### Selecting among crystals that contain zirconium by band gap

Which of 12 crystals that contain zirconium has a band gap of 3.61 eV, within 0.10 eV? To answer this, the candidates are calculated one at a time with LDA in GPAW 26.7.0. The geometry of each crystal was relaxed beforehand, using r2SCAN. The table lists each candidate with its mean atomic mass, which is already known.

```
candidate  structure  mean atomic mass (u)
Zr4GeP7           Pm                    55
CaZrO3        I4/mcm                    36
Li2ZrSO6          R3                    23
Zr9Pd11         I4/m                   100
Zr3TaC4        Pm-3m                    63
ZrHf2GeO8      I-42m                    54
ZrTaPb2O6     P4/mmm                    78
Ba2ZrTiO6      Fm-3m                    51
ZrHfGe2O6       Amm2                    51
ZrSi2O6         Immm                    27
ZrGe2O6         Immm                    37
ZrTiPb2O6       Pmm2                    65
```

Among crystals that contain zirconium, the mean atomic mass and the band gap mostly move in opposite directions. So a higher mean atomic mass points to a smaller band gap. This guides the next choice.

1. First, Ba2ZrTiO6 is calculated. The result is 2.27 eV.
2. This is too low. So the next candidate should have a lower mean atomic mass. It is CaZrO3, with a mean atomic mass of 36 u. It gives 3.67 eV.

This is the crystal that was looked for. The search ends here.